Which of 12 crystals of three elements has a volume per atom of 9.279 Å³, within 0.600 Å³? You calculate the volume per atom for one candidate at a time with PBEsol in ABINIT.

The table below lists the mean atomic mass of every candidate, which is already known.

| candidate | structure | mean atomic mass (u) |
|---|---|---|
| MgCuBi | half-Heusler | 98.94 |
| CdSeO4 | Pmn2_1 | 42.56 |
| Ge2Pb3C | P3m1 | 129.81 |
| ScInN2 | P2/m | 46.95 |
| MgGeO3 | Pnma | 28.99 |
| Tl3SbO3 | R3m | 111.84 |
| HfVFe2 | Heusler | 85.28 |
| Y2Sc3N5 | Immm | 38.27 |
| ZrCoSb | half-Heusler | 90.64 |
| Sc3Ga5N8 | I-4m2 | 37.22 |
| Ga3Bi2As | Imm2 | 117.01 |
| MgAgSn | half-Heusler | 83.63 |

The choice follows a trend from earlier results for crystals of three elements. Where the mean atomic mass is higher, the volume per atom is mostly larger as well. First you compute ScInN2 and get 11.882 Å³. That is too high, so the next candidate has a lower mean atomic mass: MgGeO3, with 28.99 u. It gives 9.249 Å³. The value is close enough to 9.279 Å³, so this crystal is the answer.